To find the biaxial strain in its plane at which GaInSe2 (single layer) has a film height of 5.07 Å (within 0.01 Å), calculations were run with r2SCAN using VASP 6.6.1. The data set contains runs for 0, +0.75, +1.5 and +2.25 %, and for no other settings.

The search starts at +0.75 %, where the result is 5.04 Å. The value is below the target, and a single run does not show the direction to take. A second run at 0 % gives 5.07 Å. This is within the tolerance, and the search ends after two runs.